Which of 11 films that contain lanthanum has an ionisation energy of 4.0 eV, within 0.1 eV? To answer this, the ionisation energy is computed with PBE, using SIESTA, for one candidate at a time. Before these calculations, the structures had been relaxed with PBEsol. From earlier calculations, the band gap is known for every candidate. The values are shown below.

\begin{tabular}{lrrr}
\hline
candidate & crystal structure & film & band gap (eV) \\
\hline
LaClO(100) & P4/nmm & 10.2 Å & 4.13 \\
LaAlH6(11-20) & R-3m & 9.7 Å & 2.09 \\
CsLaCdN2(100) & Cmc2\_1 & 7.4 Å & 0.38 \\
La2O3(0001) & P-3m1 & 18.1 Å & 3.98 \\
La3YO6(010) & Cm & 3.9 Å & 3.29 \\
La4H3N3(100) & P2/m & 6.0 Å & 1.62 \\
LaTaO4(010) & Cmc2\_1 & 22.0 Å & 3.24 \\
Ba2LaTaO6(010) & C2/m & 12.1 Å & 2.81 \\
NaLaS2(110) & I4\_1/amd & 6.1 Å & 1.82 \\
La2ScAlO6(11-20) & R-3 & 5.6 Å & 3.96 \\
KLaHf2O6(100) & I-42m & 8.5 Å & 3.62 \\
\hline
\end{tabular}

The choice is guided by earlier results for films that contain lanthanum, in which a larger band gap was mostly accompanied by a higher ionisation energy. The first candidate is LaAlH6(11-20), whose ionisation energy comes out as 5.1 eV. Because the last result is too high, the search moves to a crystal with a smaller band gap, namely CsLaCdN2(100) (0.38 eV). The result is 1.9 eV. From the last two results, a linear estimate puts the target at a band gap of about 1.50 eV. The best match among the remaining candidates is La4H3N3(100), with 1.62 eV. It gives 3.6 eV. A linear estimate from the last two results suggests a band gap of roughly 1.91 eV. The closest remaining candidate is NaLaS2(110) (1.82 eV), which yields 4.1 eV. This is close enough to the target of 4.0 eV, and the search among the crystals ends here.